**Target strain normal to the plane for BaSrHN (Cm) and the biaxial strain in the (010) plane that yields it**

Search for BaSrHN (Cm): at what biaxial strain in the (010) plane is the strain normal to the plane equal to -0.56 %, within 0.10 %? Each run is a PBEsol calculation in VASP. Runs are available only at -2, -1, +1 and +2 %.

The first run is at -2 %. It gives 1.18 %. The value is too high, and a crystal that is stretched in a plane usually gets thinner across it. So +1 % comes next. It gives -0.50 %. That is close enough to -0.56 %. Search done after two runs.